Which share of Hg replaced by Cd brings the longitudinal speed of sound of HgTe (zinc blende) to 3.186 km/s? We accept results within 0.030 km/s. Each run is done with UPET at the PET-OMAD-S level. Runs can be done at 0, 25, 50, 75 and 100 % and nowhere else. Any answer has to come from one of these settings.

We start at 0 %. The result is 2.497 km/s. The opening run used one end of the settings. Its value is below what we want. Only the settings on one side can help now. With 50 %, the result is 2.809 km/s.

The last step went the right way but not far enough. The next run is further on, at 75 %. It gives 2.990 km/s. Right direction, too short a step. A run at 100 % gives 3.183 km/s. That is close enough to 3.186 km/s. We stop after four runs.